Crystals that contain oxygen: screening by transverse speed of sound

Which of 12 crystals that contain oxygen has a transverse speed of sound of 3.21 km/s, within 0.10 km/s? To answer this, the transverse speed of sound is computed for each candidate in turn, with MACE-MPA-0+D3(BJ) in MACE. The candidates and their volumes per atom, taken from earlier calculations, are as follows.

```json
[
  {"candidate": "MgZn4O5", "structure": "R3m", "volume per atom (Å³)": 12.1},
  {"candidate": "Lu2ScAlO6", "structure": "P-6m2", "volume per atom (Å³)": 12.1},
  {"candidate": "AlGaCu2O4", "structure": "R-3m", "volume per atom (Å³)": 10.6},
  {"candidate": "GeO2", "structure": "rutile", "volume per atom (Å³)": 9.6},
  {"candidate": "Si2GeSnO8", "structure": "Pmmm", "volume per atom (Å³)": 9.5},
  {"candidate": "YAl2GaO6", "structure": "R3", "volume per atom (Å³)": 10.1},
  {"candidate": "Zn2Cd2GeSnO8", "structure": "Pmm2", "volume per atom (Å³)": 12.5},
  {"candidate": "LiBrO3", "structure": "R3m", "volume per atom (Å³)": 16.6},
  {"candidate": "Lu2AlGaO6", "structure": "P-6m2", "volume per atom (Å³)": 11.5},
  {"candidate": "Zn2AlGaIn2O8", "structure": "C2/m", "volume per atom (Å³)": 11.5},
  {"candidate": "ZnSO4", "structure": "F-43m", "volume per atom (Å³)": 20.4},
  {"candidate": "ZnAlInO4", "structure": "Imma", "volume per atom (Å³)": 11.3}
]
```

Earlier results for crystals that contain oxygen show that a larger volume per atom mostly goes with a lower transverse speed of sound. This tendency guided the choice of candidates.

For the first candidate, ZnSO4, the transverse speed of sound comes out as 2.06 km/s.

Since the result is too low, LiBrO3 is chosen next for its smaller volume per atom of 16.6 Å³. Its calculated value is 1.72 km/s.

Contrary to the rule of thumb, LiBrO3 gives a value further from the target. The volume per atom is therefore not the sole factor, and the search goes on. Since the result is too low, Lu2AlGaO6 is chosen next for its smaller volume per atom of 11.5 Å³. Its calculated value is 3.22 km/s.

Its value lies within the tolerance, and it is thus the crystal sought.